The question is which of 8 crystals that contain germanium has a Debye temperature within 10.00 K of 544.49 K. PW91 calculations in SIESTA are done for one candidate at a time. From earlier calculations, the volume per atom of each candidate is known. The values are given in the following table.

| candidate | structure | volume per atom (Å³) |
|---|---|---|
| Ca3GeN | Pm-3m | 22.4 |
| Si3Ge5 | P-43m | 22.8 |
| Ca3GeP | Pm-3m | 31.1 |
| Ge5C3 | P-43m | 15.1 |
| Ti2Pt2SiGe | P-4m2 | 17.6 |
| ZrGeO4 | Cmmm | 11.6 |
| Ca3GeAs | Pm-3m | 33.0 |
| LuIn2Ge | P4/mmm | 22.9 |

Earlier results for crystals that contain germanium show that those with a larger volume per atom mostly have a lower Debye temperature. This was used to guide the choice.

The first candidate is Ti2Pt2SiGe, with a Debye temperature of 333.81 K. The value is below the target, and ZrGeO4, with a smaller volume per atom of 11.6 Å³, is tried next. It gives 622.56 K. From the last two results, a linear estimate gives roughly 13.2 Å³ for the volume per atom. The candidate left that comes nearest is Ge5C3 (15.1 Å³). It gives 540.81 K. With this result the search is complete: this crystal is the one required.